**Mean nearest-neighbour distance of W3MoSe8 (Imm2) as a function of biaxial strain in the (010) plane**

We search for the biaxial strain in the (010) plane that brings the mean nearest-neighbour distance of W3MoSe8 (Imm2) to 2.5168 Å within 0.0010 Å, using PET-MAD-S 1.6+D3(BJ) in UPET. We can run calculations only at -2.25, -1.5, -0.75 and 0 %.

We start at -1.5 % and obtain 2.5135 Å.

The current result is too low, and stretching a crystal usually moves its atoms apart. The search therefore tries 0 % next and obtains 2.5244 Å.

The linear estimate from the last two runs puts the target near -1.05 %. We run the closest setting, -0.75 %, and get 2.5186 Å.

No setting meets the tolerance. The target of 2.5168 Å lies between the results for the neighbouring settings -1.5 % and -0.75 %, but neither result comes close enough. The nearer one is -0.75 %, with 2.5186 Å, and a straight line between the two results reaches the target at about -1.01 %.